The task is to find, among 12 crystals of the CdI2 type, one with a lattice parameter a of 3.9384 Å, to within 0.0300 Å. Each candidate is calculated separately with PBE+D3(BJ) in VASP.

The following table gives the known mean atomic mass of every candidate.

```
candidate	mean atomic mass (u)
VCl2	40.6
PtO2	75.7
IrS2	85.4
ZrS2	51.8
HfSe2	112.1
BeCl2	26.6
TiS2	37.3
IrTe2	149.1
MgF2	20.8
VI2	101.6
MoS2	53.4
NbSe2	83.6
```

For crystals of the CdI2 type, previous results suggest a simple guide: where the mean atomic mass is higher, the lattice parameter a is mostly larger as well. The candidates are picked with this in mind.

We begin with TiS2. Its lattice parameter a comes out as 3.3551 Å.

Because this is too low, we try HfSe2, which has a higher mean atomic mass (112.1 u), and obtain 3.7140 Å.

The value is too low. A higher mean atomic mass should help, so IrTe2 (149.1 u) is next. Its result is 3.9384 Å.

The search ends with IrTe2, whose value of 3.9384 Å meets the target of 3.9384 Å. It took three runs.